Band gap screening of crystals that contain aluminium against a target value

Among 14 crystals that contain aluminium, one is sought whose band gap equals 0.47 eV to within 0.10 eV. Calculations with LDA in SIESTA 5.4.2 are made for a single candidate at a time. The crystal structures were relaxed beforehand with r2SCAN, a different method from the one used for the values here. The table below lists the known mean atomic mass of each candidate.

| candidate | structure | mean atomic mass (u) |
|---|---|---|
| Ti2AlC | P6_3/mmc | 33.68 |
| AlGaInN3 | P6_3mc | 42.26 |
| Y2AlIn3N6 | Cm | 52.77 |
| NbAl6Mo | P4/mmm | 43.84 |
| Al2Cu | I4_1/amd | 39.17 |
| AlBN2 | Pca2_1 | 16.45 |
| AlW | Cmme | 105.41 |
| Al7GaAs8 | P-4m2 | 53.62 |
| AlCuS2 | Pmn2_1 | 38.66 |
| Al3Cu3Ru4 | C2/m | 67.59 |
| TiAlCoRu | F-43m | 58.71 |
| GaAl3N4 | R3m | 25.84 |
| AlIn2AsP2 | P3m1 | 65.58 |
| ScAlGa2N4 | Pm | 33.43 |

Among crystals that contain aluminium, a higher mean atomic mass has mostly gone with a smaller band gap in earlier results. This trend is used to choose which candidate to try.

1. A first calculation, for ScAlGa2N4, returns 2.85 eV.
2. This is too high, so a crystal with a higher mean atomic mass comes next: Al3Cu3Ru4, whose mean atomic mass is 67.59 u. It gives 0.00 eV.
3. Linear estimate from the last two results: mean atomic mass about 61.96 u. Closest remaining candidate: TiAlCoRu, at 58.71 u. Result: 0.00 eV.
4. Since the result is below the target, Y2AlIn3N6 is chosen next for its lower mean atomic mass of 52.77 u. Its result is 0.50 eV.

With this the search is complete after four runs: this is the crystal required.